Finding the biaxial strain in the (001) plane that sets the volume per atom of TaNbAl6 (C2/m)

For TaNbAl6 (C2/m), the volume per atom should be 16.32 Å³, within 0.06 Å³. Which biaxial strain in the (001) plane gives this? PBEsol calculations in VASP are used to find out. We can run the calculation at 0, +1.2, +2.4 and +3.6 % only.

Start at +3.6 %. The result is 16.45 Å³.

So far the value is too high. Since stretching a crystal usually gives it more volume, we move to +1.2 %. The result is 15.89 Å³.

One result at +1.2 % and one at +3.6 % lie on either side of the target. So we run at +2.4 %. The result is 16.17 Å³.

The results for +2.4 % and +3.6 % bracket 16.32 Å³. Both miss the tolerance. We report +3.6 % as the closest, with 16.45 Å³. A straight line through the two results gives about +3.0 % for the target.